This section determines the pressure at which TaNb3N4 (P3m1) has a lattice parameter a of 2.936 Å, to within 0.002 Å, using PET-OMAD-S calculations in UPET. I could run the calculations only at the following settings: 0, 3, 6 and 9 GPa.

The starting point was 0 GPa, where the value came out as 2.957 Å. It is known that pressure usually shortens the lattice parameters. Because the current value was too high, this pointed to 6 GPa as the next setting, and the run there gave 2.935 Å. This is within the tolerance, so the search ended there after two runs.